Using GPAW 26.7.0 with PW91, the band gap is calculated for one of 9 crystals of space group C2 that contain selenium after another, until one comes within 0.02 eV of 1.59 eV. All calculations start from structures that had already been relaxed with PBEsol.

Each candidate's mean atomic mass is already available, as listed here.

```
candidate    mean atomic mass (u)
HfTiSe2S2                   74.74
Ge2Se3S                     69.04
ZrHfSe2S2                   81.96
Ge2SeS3                     53.40
Sc4Te3Se3                   79.95
HfSnSe2S2                   86.54
Zn6Te5Se                    92.44
Sn2Se3S                     84.40
Al2CdTe2Se2                 82.79
```

Earlier results for crystals of space group C2 that contain selenium show that those with a higher mean atomic mass mostly have a smaller band gap, which helps guide the choice. A first calculation for Zn6Te5Se yields a band gap of 1.24 eV. The value falls short, so the search turns to ZrHfSe2S2, whose mean atomic mass is lower at 81.96 u. Its result is 1.61 eV. That matches 1.59 eV within the tolerance, so this crystal is the one sought, found after two runs.